# Strain along [0001] under uniaxial stress needed to reach a target transverse strain in AlGa5N6 (R3)

At which strain along [0001] under uniaxial stress does the transverse strain of AlGa5N6 (R3) reach 0.081 %, within 0.020 %? This is answered here by calculations with PET-OMat-S in UPET 0.3.1. Calculations are available only at the following settings: -1, -0.5, +0.5 and +1 %.

At −1 %, the starting point, the result is 0.178 %. The value so far is too high. Since a crystal that is stretched in one direction usually shrinks across it, the next setting to try is −0.5 %, which gives 0.089 %. This meets the target within the tolerance, and the search stops after two runs.